Which of 10 crystals of space group P4/nmm that contain sulfur has a density of states near the Fermi level of 0.148 states/eV per atom, within 0.030 states/eV per atom? We calculate the density of states near the Fermi level one candidate at a time with PBEsol in VASP. The table below lists the mean nearest-neighbour distance for every candidate, taken from earlier calculations.

| candidate | mean nearest-neighbour distance (Å) |
|---|---|
| LiFeSO | 2.1743 |
| NdInSO | 2.6234 |
| BaCoS2 | 2.4472 |
| HfGeS | 2.6243 |
| PtSO | 2.2673 |
| SnSO | 2.3829 |
| LaCuPS | 2.6253 |
| LaNiPS | 2.5638 |
| TiS | 2.4394 |
| LuS2 | 2.7196 |

Since earlier results for crystals of space group P4/nmm that contain sulfur mostly pair a larger mean nearest-neighbour distance with a lower density of states near the Fermi level, we choose candidates accordingly.

Our first calculation, for PtSO, yields 0.511 states/eV per atom.

The value is above the target. The next candidate should have a larger mean nearest-neighbour distance. TiS has 2.4394 Å, and it gives 0.877 states/eV per atom.

The result for TiS moved away from the target, against the rule of thumb, so the mean nearest-neighbour distance is not all that counts. We continue the search. To bring the value down, the search moves to a larger mean nearest-neighbour distance and takes LuS2 (2.7196 Å), which gives 0.139 states/eV per atom.

This crystal fits the search, and no further candidates need to be checked.